Among 11 crystals of space group R3c, I want one whose band gap is 4.826 eV, within 0.200 eV. I run PBE in CP2K 2026.2, one candidate after another. From previous calculations, the candidates have the following mean nearest-neighbour distances:

```
candidate,mean nearest-neighbour distance (Å)
LiNbSe3,2.51
MgTiO3,1.90
MgZrO3,2.06
RuBiO3,2.14
LiOsO3,1.94
AlGaSe3,2.56
LiNbO3,1.93
ScInO3,2.09
GaBiO3,2.04
MgSiO3,1.83
YAlSe3,2.61
```

My choice follows earlier results for crystals of space group R3c, in which the band gap is mostly smaller where the mean nearest-neighbour distance is larger. I start with LiOsO3. Its band gap comes out at 0.000 eV. That is below the target. Next is MgSiO3, with a smaller mean nearest-neighbour distance of 1.83 Å. Result: 4.924 eV. That matches 4.826 eV, so the search ends here.